# Finding a target bulk modulus among crystals that contain potassium

Among 9 crystals that contain potassium, which one comes to a bulk modulus of 123.43 GPa, within 7.00 GPa? To find out, PBEsol calculations are run in CP2K, one crystal at a time.

For each candidate, the formation energy is already available from earlier work. The table lists them.

| candidate | formation energy (eV/atom) |
|---|---|
| K4I3Cl (Pm-3m) | -1.74 |
| KLaHf2O6 (P4/mmm) | -3.42 |
| KN3 (R-3m) | -0.22 |
| KLaTi2O6 (P4/mmm) | -3.14 |
| CsKIBr (P4mm) | -1.74 |
| KNbO3 (R3m) | -2.59 |
| KLaTi2O6 (Fm-3m) | -3.09 |
| KPb2Br5 (I4/mcm) | -1.32 |
| K5Sr2Bi3 (I4/mmm) | -0.52 |

Earlier results for crystals that contain potassium show that those with a higher formation energy mostly have a lower bulk modulus. This guides the choice of the next candidate. First calculated: CsKIBr, giving 9.85 GPa. That is below the target, so the next candidate has a lower formation energy: KLaHf2O6, at -3.42 eV/atom. It gives 179.93 GPa. The linear estimate from the last two results is a formation energy of about -2.86 eV/atom. The closest remaining candidate is KLaTi2O6 (Fm-3m) (-3.09 eV/atom). It gives 193.86 GPa. For KLaTi2O6 (Fm-3m) the value went the wrong way. This shows that formation energy is only a rough guide, and the search continues. Since the value lies above the target, we take KNbO3, whose formation energy is higher at -2.59 eV/atom. Its result is 127.51 GPa. The result is within the tolerance. This is the crystal we were searching for.